The question considered here is which of 10 crystals of space group Amm2 that contain oxygen has a shear modulus of 13 GPa, within 3 GPa. The shear modulus is calculated for one candidate at a time with PBEsol in VASP. Earlier calculations provide the formation energy for every candidate. These values are given in the following table.

```
candidate  formation energy (eV/atom)
Zn3CdO4                         −1.32
RbKCu2O4                        −1.05
BaZr2PbO6                       −2.98
NbInPb2O6                       −1.87
CsRbCu2O4                       −1.05
MgV2ZnO6                        −2.32
Li4TaAlO6                       −2.54
K2TaBiO6                        −1.95
KNaTa2O6                        −2.74
AlIn3O4                         −1.67
```

Within crystals of space group Amm2 that contain oxygen, earlier calculations show that a lower shear modulus mostly accompanies a higher formation energy. Candidates are chosen with this in mind. For K2TaBiO6, the first candidate, the calculation yields 79 GPa. As the result exceeds the target, the next candidate should have a higher formation energy. RbKCu2O4, with −1.05 eV/atom, gives 16 GPa. For RbKCu2O4 the result, 16 GPa, is within the required tolerance. The search is complete after two runs.